To find the biaxial strain in the (0001) plane at which ZrHfS4 (P-3m1) has a band gap of 0.474 eV (within 0.010 eV), I ran a series of LDA calculations with VASP 6.6.1. The calculations can only be done at -1.6, -0.8, 0, +0.8 and +1.6 %, not at values in between.

The search begins at 0 %, which gives 0.503 eV. The result lies above the target, and a second run at +1.6 % is needed to see which way the value moves. It comes out at 0.604 eV. A linear estimate from the last two results points to roughly −0.46 %. Running at −0.8 %, the nearest setting to that, gives 0.450 eV. The target of 0.474 eV lies between the results for −0.8 % and 0 %, which are neighbouring settings, but neither result is within the tolerance. The closest is −0.8 % at 0.450 eV, and a straight line between the two results would reach the target at about −0.44 %.